## Li2SO4 (P2_1/c): finding the share of S replaced by Se that gives a target formation energy

The aim was a formation energy of −1.7102 eV/atom for Li2SO4 (P2_1/c), within 0.0300 eV/atom, by varying the share of S replaced by Se. Calculations used r2SCAN in VASP 6.6.1. Only 0, 25, 50, 75 and 100 % are available as settings for the runs.

The run at 25 % gives −1.9766 eV/atom. The value falls short of the target. A second run at 50 % gives −1.8500 eV/atom. The linear estimate is 78 %. The nearest setting we can use is 75 %. It gives −1.7253 eV/atom. This is within the tolerance, and the search ends.

The table below lists all runs in the order in which they were made.

| share replaced (%) | formation energy (eV/atom) |
|---|---|
| 25 | −1.9766 |
| 50 | −1.8500 |
| 75 | −1.7253 |